Target: formation energy = -1.203 eV/atom ± 0.030 eV/atom. Candidates: 12 crystals that contain tantalum. Method: PBEsol in VASP, one candidate per run. Earlier calculations give the following values of volume per atom for the candidates.

| candidate | structure | volume per atom (Å³) |
|---|---|---|
| TiTa2AlCo8 | P3m1 | 11.857 |
| Ta3Nb4VC4 | P3m1 | 13.364 |
| TaIr2 | P6_422 | 15.421 |
| TaWMo2N2 | P2_1/m | 11.967 |
| Li16TaNbP8O | R3 | 15.688 |
| Ta2NbV3N6 | P31m | 11.609 |
| TaPdSi | Pnma | 14.754 |
| Ta4Al3C6 | P6_3/mmc | 11.015 |
| TaSi5Ge6 | Pmm2 | 21.914 |
| TaNb7N8 | P2/m | 10.507 |
| TaNbSb2 | Cc | 20.677 |
| TaCrN2 | P3m1 | 11.413 |

Rule from earlier results, limited to crystals that contain tantalum: a larger volume per atom mostly goes with a higher formation energy. This rule guides the choice. Run 1: Ta4Al3C6, -0.385 eV/atom. The value is above the target, which calls for a smaller volume per atom. TaNb7N8, at 10.507 Å³, gives -1.204 eV/atom. This is the crystal sought. The search is complete after two runs.